Our task concerns Hg (P6/mmm). We look for the strain along [0001] under uniaxial stress at which its uniaxial stress is -0.24 GPa, within 0.04 GPa. The calculations use PBE+D3 and run in CP2K 2026.2. Keep in mind that only a few settings are available. They are -1.6, -0.8, +0.8 and +1.6 %.

At +0.8 %, the first calculation yields 0.12 GPa. The current value is too high. Here the physics helps, since more stretching needs more tensile stress. The next setting is therefore -1.6 %. It gives -0.37 GPa.

A straight line through the two latest points crosses the target at roughly -0.96 %. So we go to -0.8 %, the nearest setting. This gives -0.15 GPa. Between -1.6 % and -0.8 % there are no more settings to try. The target of -0.24 GPa sits between their two results. Both results fall outside the tolerance. We report -0.8 % as the closest, with -0.15 GPa. A straight line through both results meets the target near -1.13 %.